**Finding a crystal with the wanted substitution energy among point defects in crystals that contain tin**

Which of 14 point defects in crystals that contain tin has a substitution energy of 0.423 eV, within 0.080 eV? We calculate the substitution energy one candidate at a time with PBE in VASP. Earlier calculations give the change in volume per atom for every candidate, as the following table shows.

```
candidate    crystal structure                      defect  change in volume (%)
Cu2ZnSnS4                  I-4  Pb-doped, cell of 32 atoms                 5.483
Si3Sn                      R3m   P-doped, cell of 28 atoms                −0.127
Ba2SnO4                 I4/mmm  Ga-doped, cell of 35 atoms                −1.081
InCu4Au3Sn4               P4mm  Cd-doped, cell of 24 atoms                 1.401
Si2GeSn                   P3m1   B-doped, cell of 36 atoms                −2.728
Mg6HgSn                 P4/mmm  As-doped, cell of 32 atoms                −1.462
Si5Sn                     P2/m  Bi-doped, cell of 24 atoms                 0.478
Sn2Pb3SeS4                  Cm  Sb-doped, cell of 30 atoms                −0.407
TiSnPb2O6                 P4mm  Bi-doped, cell of 40 atoms                 2.171
SnSiO4                  C222_1  Ge-doped, cell of 24 atoms                −2.720
Ni2CuSn                   Amm2  Ga-doped, cell of 32 atoms                −1.462
SnSe                 rock salt  Ag-doped, cell of 32 atoms                −1.998
GeSnSe4                    I-4  Ga-doped, cell of 30 atoms                −3.191
Cs2SnI6                  Fm-3m  Ge-doped, cell of 36 atoms                −1.151
```

The choice of candidates follows earlier results for point defects in crystals that contain tin, in which those with a larger change in volume per atom mostly show a higher substitution energy.

The first candidate is Ga-doped GeSnSe4, and its substitution energy comes out as 0.322 eV. Since the value is too low, we try B-doped Si2GeSn, which has a larger change in volume per atom (−2.728 %). It gives 0.466 eV. This crystal meets the target of 0.423 eV, so the search ends after two runs.